Calculations with PBE in VASP 6.6.1 were used to find the thickness of a film with (110) faces that brought the ionisation energy of Li3Sb (Fm-3m) to 3.49 eV, within 0.02 eV. Only the settings 4.6, 9.3, 13.9 and 18.5 Å were available for runs.

Started at 13.9 Å. Result: 3.88 eV. Too high. With only one point the direction was not known, so a second run followed at 9.3 Å, giving 3.80 eV. The change went toward the target but did not reach it. A run further on, at 4.6 Å, gave 3.49 eV. The search ended here, since the result was inside the tolerance. Total: three runs.